The question now is which of 8 crystals of two elements has a density of states near the Fermi level of 0.299 states/eV per atom, to within 0.010 states/eV per atom. I calculate the density of states near the Fermi level with PBEsol+D3(BJ) in Quantum ESPRESSO 7.5, one candidate at a time. Before these calculations, the structures had been relaxed with another method, namely r2SCAN.

I already know the mean atomic mass of all candidates. Here it is:

```
candidate  structure  mean atomic mass (u)
SiC        NiAs type                 20.05
Al2Cu         I4/mcm                 39.17
Ca2N            R-3m                 31.39
Ge7C           P-43m                 65.05
AuSn          P4/mmm                157.84
CuSn       NiAs type                 91.13
LaI        NiAs type                132.91
Al2Cu         I4/mmm                 39.17
```

Earlier results for crystals of two elements show that those with a higher mean atomic mass mostly have a higher density of states near the Fermi level. I use this to guide my choice. Starting with Al2Cu (I4/mcm), I get 0.339 states/eV per atom. That is too high, so I turn to a crystal with a lower mean atomic mass: Ca2N, at 31.39 u. It gives 0.296 states/eV per atom. The result lies within the tolerance of the target, which makes this the crystal I wanted.